Target: a change in volume per atom of 1.232 %, within 0.100 %, among 11 cadmium-doped crystals. Each candidate is calculated in turn with PBE in the unnamed plane-wave code. Below are the candidates with their distance to the site's neighbours, obtained in earlier calculations.

```
candidate   crystal structure                      defect  mean distance to neighbours (Å)
Ba2ZrHfO6              P4/mmm  Cd-doped, cell of 40 atoms                            2.933
Ba2TaAlO6              P4/mmm  Cd-doped, cell of 40 atoms                            2.320
ScGaO3                     Cm  Cd-doped, cell of 30 atoms                            2.335
ZnPb                CsCl type  Cd-doped, cell of 32 atoms                            3.263
ScAuSn           half-Heusler  Cd-doped, cell of 48 atoms                            2.889
MgIn3                  I4/mmm  Cd-doped, cell of 36 atoms                            3.266
HfZn2SnO6                  R3  Cd-doped, cell of 40 atoms                            2.184
Ga4In2Sb5P                 Pm  Cd-doped, cell of 24 atoms                            2.772
GaInSbN                   R3m  Cd-doped, cell of 28 atoms                            2.169
AlGa5N6                  P3m1  Cd-doped, cell of 48 atoms                            2.166
AlGaAsN                  P3m1  Cd-doped, cell of 36 atoms                            2.436
```

Guided by earlier results for cadmium-doped crystals, where a larger distance to the site's neighbours mostly came with a smaller change in volume per atom, the search picks candidates accordingly.

First up is Cd-doped MgIn3, at -0.349 %. That is too low, so a crystal with a smaller distance to the site's neighbours is next: Cd-doped Ba2ZrHfO6, with a distance to the site's neighbours of 2.933 Å. It gives -0.167 %. Since the result falls short, Cd-doped AlGaAsN is chosen for its smaller distance to the site's neighbours of 2.436 Å. Result: 0.876 %. Linear estimate from the last two results: a distance to the site's neighbours of about 2.266 Å. The closest candidate left is Cd-doped Ba2TaAlO6, at 2.320 Å, which yields 7.382 %. From the last two results, a linear estimate calls for a distance to the site's neighbours of roughly 2.430 Å. Next is Cd-doped ScGaO3, with 2.335 Å, returning 2.135 %. Search status: closed without a match. Based on the results so far and the rule guiding the search, the wanted crystal should have a distance to the site's neighbours between 2.335 Å and 2.436 Å. None of the untried candidates falls in that range. The closest result was that of Cd-doped AlGaAsN, at 0.876 %.